This entry searches for the biaxial strain in the (0001) plane at which the mean nearest-neighbour distance of MoN (P6_3/mmc) is 2.165 Å, allowing 0.001 Å. MACE-MPA-0 calculations in MACE 0.3.16 supply the values. The setup allows runs at -1, 0, +1 and +2 %, with no settings in between or beyond these.

The first run, at 0 %, gives 2.159 Å. So far the result is too low. It is known that stretching a crystal usually moves its atoms apart. That points to +1 % as the next setting, and it gives 2.165 Å. This meets the target of 2.165 Å within the tolerance, which ends the search.